Which of 11 crystals of three elements has a minimum direct gap of 2.11 eV, within 0.10 eV? We answer this by calculating one candidate at a time with r2SCAN+rVV10 in the unnamed code.

The following table gives, for each candidate, the mean nearest-neighbour distance as found in earlier calculations.

```
candidate        mean nearest-neighbour distance (Å)
PtSnS4 (P2/m)                                  2.424
GaIn3O6 (R3)                                   2.039
Al6AsN5 (R32)                                  1.857
ScBO3 (R-3c)                                   1.526
Cd2TeSe (R3m)                                  2.688
Si2SnO6 (C222)                                 1.644
AlIn6N7 (C2/m)                                 2.207
Sc4GaN5 (Immm)                                 2.199
ZnPbSe2 (P3m1)                                 2.563
BaNb6O16 (Amm2)                                1.969
MgTiO3 (R-3)                                   1.898
```

The choice is guided by earlier results for crystals of three elements. In those, crystals with a larger mean nearest-neighbour distance mostly show a smaller minimum direct gap.

We start with Cd2TeSe and obtain a minimum direct gap of 0.62 eV.

That is too low, so a crystal with a smaller mean nearest-neighbour distance is next: AlIn6N7, with a mean nearest-neighbour distance of 2.207 Å. It gives 1.60 eV.

The last two results, on a straight line, point to a mean nearest-neighbour distance of roughly 1.957 Å. Among those left, BaNb6O16 is closest (1.969 Å). Result: 2.89 eV.

Linear estimate from the last two points: a mean nearest-neighbour distance of about 2.113 Å. The closest remaining candidate is GaIn3O6, at 2.039 Å, and it yields 2.16 eV.

That meets the target of 2.11 eV, so the search stops with this crystal.